The mean nearest-neighbour distance of Al2AsP (P3m1) as a function of biaxial strain in the (0001) plane

Our task is to find the biaxial strain in the (0001) plane that brings the mean nearest-neighbour distance of Al2AsP (P3m1) to 2.3746 Å, within 0.0020 Å. Each trial is a calculation with LDA, run in the unnamed plane-wave code. Runs can only be made at -2, -1, 0, +1 and +2 %.

At -2 %, the starting point, the value comes out as 2.3612 Å. Here the result is too low. Since stretching a crystal usually moves its atoms apart, we can tell where to look rather than guess. The next run uses -1 %, and it yields 2.3698 Å.

Following the straight line through the last two runs leads to about -0.4 %. So the next run is at 0 %, which yields 2.3777 Å. The search ends without a match. The results for -1 % and 0 % bracket 2.3746 Å, yet neither falls within the tolerance. We keep 0 % as the closest, at 2.3777 Å. A linear estimate places the target near -0.4 %.